Among 15 crystals of two elements, one with a mean nearest-neighbour distance of 2.0307 Å is wanted. Results within 0.0500 Å count as a match. The mean nearest-neighbour distance comes from PBE calculations in GPAW 26.7.0, done for one candidate after another.

The following table gives the mean atomic mass of each candidate, which is already known.

```
candidate    structure  mean atomic mass (u)
ZrRu3       Cu3Au type                    99
W7Mo             P-4m2                   173
ZrO2          I4_1/amd                    41
MgF2            rutile                    21
Ti3Ir            Pm-3n                    84
HfW2       cubic Laves                   182
Cu3As       Cu3Au type                    66
MoSb           WC type                   109
PbBi         rock salt                   208
Ir3O8             Cmmm                    64
NiO              I-4m2                    37
HfRe2         P6_3/mmc                   184
Al2Se3            R-3c                    58
VP2             P6/mmm                    38
PbSb           WC type                   164
```

Earlier results for crystals of two elements show a trend. Those with a higher mean atomic mass mostly have a larger mean nearest-neighbour distance. We use this to guide the choice.

First, PbBi is calculated. The result is 3.2611 Å. This is too high. The next choice is NiO, which has a lower mean atomic mass of 37 u. Its result is 1.9393 Å. The last two results define a straight line. On this line, the target lies at a mean atomic mass of about 49 u. The next candidate is ZrO2, with 41 u. It gives 2.0774 Å. The result lies within the tolerance. This crystal is the answer, found after three runs.